**Target density for YCr5Fe7 (Imm2): search over the biaxial strain in the (001) plane**

Sought is the biaxial strain in the (001) plane at which YCr5Fe7 (Imm2) has a density of 7.956 g/cm³ (within 0.020 g/cm³). Calculations with PBEsol in VASP are used for this. The runs are restricted to -2, -1, 0, +1 and +2 %.

The search is started at -1 %, where 8.071 g/cm³ results. It is known that stretching a crystal usually lowers its density. With the current value too high, the search was therefore moved to 0 %, which gave 7.967 g/cm³. The result lies close enough to the target, and no further runs are needed. In total, two runs were made.